### Finding the biaxial strain in the (0001) plane at which Si3Ge4Sn2C (R3m) reaches a chosen mean nearest-neighbour distance

Here I looked for the biaxial strain in the (0001) plane that gives Si3Ge4Sn2C (R3m) a mean nearest-neighbour distance of 2.3719 Å, allowing a deviation of 0.0020 Å. All runs used PBE in SIESTA. Keep in mind that we can only run the calculations at -1.5, 0, +1.5 and +3 %, so the answer has to be one of those settings.

Starting at +1.5 %, the value is 2.3961 Å. The current result is too high, and stretching a crystal usually moves its atoms apart. Putting those two together, the next setting to try was −1.5 %. It gave 2.3708 Å. Since this is within the tolerance, the search is finished, with two runs in total.